## Screening crystals of space group C2 by longitudinal speed of sound

Using PBEsol in the unnamed plane-wave code, I calculated the longitudinal speed of sound for one candidate at a time, to find which of 12 crystals of space group C2 reaches 4.13 km/s within 0.07 km/s. Earlier calculations provide the volume per atom for all of the candidates, which I list here.

```
candidate,volume per atom (Å³)
Si2CO6,10.322
Al2Ag2Se3S,23.109
Ti2SiGeO8,20.471
AlGa2Ag3Se6,24.207
Na2Al2SeS3,23.076
Ga2Cu2TeS3,20.160
LaYTa2O8,12.800
Ta2Zn3CdN6,11.894
Li2Ga2Se3S,22.126
SiGe2SnO8,15.313
Al2Ag2TeSe3,25.420
Hf6Ta2Si2GeC,16.724
```

Among crystals of space group C2, a larger volume per atom has mostly gone together with a lower longitudinal speed of sound in earlier results, and this guided the search.

For Hf6Ta2Si2GeC, the first candidate, the result was 5.01 km/s.

This value is too high. A larger volume per atom was called for, so I chose Ti2SiGeO8, at 20.471 Å³, which gave 4.33 km/s.

The last two results, taken on a straight line, point to a volume per atom of about 21.573 Å³. With 22.126 Å³, Li2Ga2Se3S comes nearest of the remaining candidates, and its result was 4.04 km/s.

I regret that the search ended without finding a crystal that meets the requirement. By the rule that guided it and by the results obtained, the volume per atom of the wanted crystal should fall between 20.471 Å³ and 22.126 Å³. No untried candidate lies in that interval. Of all the crystals computed, Li2Ga2Se3S came closest, with 4.04 km/s.